**Picking a crystal by its electron–phonon coupling constant among crystals of three elements**

So we have 10 crystals of three elements to pick from. Target electron–phonon coupling constant: 0.491, tolerance 0.010. Calculations are r2SCAN in the unnamed code, one crystal at a time.

Here is what earlier calculations give for the Drude plasma energy of each candidate.

| candidate | Drude plasma energy (eV) |
|---|---|
| TaNiGe (P6_3mc) | 2.9 |
| TaAlCu (Imma) | 3.7 |
| Mo2SiC (P-6m2) | 4.0 |
| Hf3C2N (P-3m1) | 5.5 |
| Zr3WSi2 (Fmm2) | 3.7 |
| Al2CoRu (P4/mmm) | 5.5 |
| ZrTiSi4 (Amm2) | 2.8 |
| TiTaW2 (Heusler) | 8.2 |
| TiWSi4 (F222) | 3.3 |
| WMoC (R3m) | 6.3 |

Earlier results on crystals of three elements tell us something. Drude plasma energies and electron–phonon coupling constants mostly rise together there. A higher Drude plasma energy points to a larger electron–phonon coupling constant. That guides the search.

First candidate: Zr3WSi2. Result: 0.406. That's below the target. We go for a higher Drude plasma energy: Hf3C2N, with 5.5 eV. Result: 0.286. The rule of thumb didn't hold for Hf3C2N. Its result is further from the target. The Drude plasma energy alone doesn't decide it. We carry on. Since the value is too low, we move to a crystal with a higher Drude plasma energy, namely TiTaW2 at 8.2 eV. Its result is 0.753. Put a straight line through the last two results. It puts the target at a Drude plasma energy of about 6.7 eV. Of those left, WMoC comes closest, at 6.3 eV. It gives 0.489. So this is the crystal we were looking for.